**Choosing the strain along [110] under uniaxial stress that gives InTe (rock salt) a wanted density**

Using LDA in SIESTA, we look for the strain along [110] under uniaxial stress that brings the density of InTe (rock salt) to 6.975 g/cm³, within 0.004 g/cm³. Now, runs can be done at -2, -1, 0, +1 and +2 %, but not at any other setting.

The first run is at 0 %, and it comes out at 6.997 g/cm³. What we have so far is too high. Physics helps here: stretching a crystal usually lowers its density. Following that, the next setting is +2 %, and it gives 6.955 g/cm³.

From the last two runs, a straight line suggests about +1.0 %. So +1 % is next, being the nearest we have, and it comes out at 6.976 g/cm³. That does it: at +1 % we get 6.976 g/cm³, which meets the target of 6.975 g/cm³, after three runs.